We search for the strain along [0001] under uniaxial stress at which the uniaxial stress of AlInSbN (P3m1) reaches 1.115 GPa within 0.300 GPa, computing each run with r2SCAN+SOC in the unnamed plane-wave code. We restrict the calculations to the settings -2, -1, +1 and +2 %, since the setup admits no others.

At -1 %, the first calculation yields -1.374 GPa. The current value is too low. Since more stretching needs more tensile stress, the search moves to +2 %, which gives 2.559 GPa. Drawing a straight line through the last two results, we expect the target at about +0.9 %. The run at +1 %, the nearest setting, yields 1.323 GPa. The target is met at +1 %, with 1.323 GPa. In total we use three runs.